Matching a required elastic constant C12 across crystals that contain tin

Which of the 9 crystals that contain tin has an elastic constant C12 of 106.0 GPa, within 5.0 GPa? To answer this, candidates were calculated one after another with SevenNet-l3i5 in SevenNet. Prior calculations have established the volume per atom of all the candidates, and we summarise them as follows.

| candidate | structure | volume per atom (Å³) |
|---|---|---|
| NbSnPb2O6 | P4/mmm | 14.034 |
| Ni2AuSn | P-6m2 | 16.891 |
| Th5Sn3 | P6_3/mcm | 31.093 |
| Cd2GeSnO6 | R3 | 11.888 |
| Ni2CuSn3 | R-3c | 17.894 |
| GeSnPbC | P3m1 | 22.801 |
| ZrGe2SnO6 | P4/mmm | 13.587 |
| Mg2ZrSnO6 | P4/mmm | 13.567 |
| CdSnSeS | R3m | 24.312 |

In previous work on crystals that contain tin, crystals with a larger volume per atom were found for the most part to have a lower elastic constant C12. This observation informed the order in which candidates were examined. The first candidate, Th5Sn3, gave an elastic constant C12 of 62.8 GPa. With the result below the target, the search moved to CdSnSeS, whose volume per atom is smaller at 24.312 Å³, and obtained 45.6 GPa. The result for CdSnSeS moved away from the target, contrary to the rule of thumb, which indicates that the volume per atom is not the only factor. The search was nevertheless continued. To raise the value, a candidate with a smaller volume per atom was selected. Ni2AuSn, with 16.891 Å³, gave 151.1 GPa. A linear estimate based on the two latest results puts the target near a volume per atom of 20.063 Å³. The nearest remaining candidate is Ni2CuSn3, with 17.894 Å³, which yielded 105.0 GPa. As the value lies within the tolerance, this is the crystal sought, found after four runs.